Which biaxial strain in the (010) plane gives CoCuAg2 (P2/m) a volume per atom of 13.95 Å³, allowing 0.03 Å³? The answer comes from calculations with PBEsol, run in Quantum ESPRESSO 7.5. Runs can only be done at -1.6, -0.8, 0, +0.8 and +1.6 %. Nothing in between is available.

The search begins at +0.8 %, with a result of 14.08 Å³.

So far the result is too high. It is known that stretching a crystal usually gives it more volume. This points to -0.8 % as the next setting, and it gives 13.82 Å³.

From a linear estimate through the last two points, the target lies near 0.00 %. The closest available setting, 0 %, yields 13.95 Å³.

The target of 13.95 Å³ is met within the tolerance, and the search finishes after three runs.

The following table summarizes every run so far, in chronological order.

```
strain (%),volume per atom (Å³)
0.8,14.08
-0.8,13.82
0,13.95
```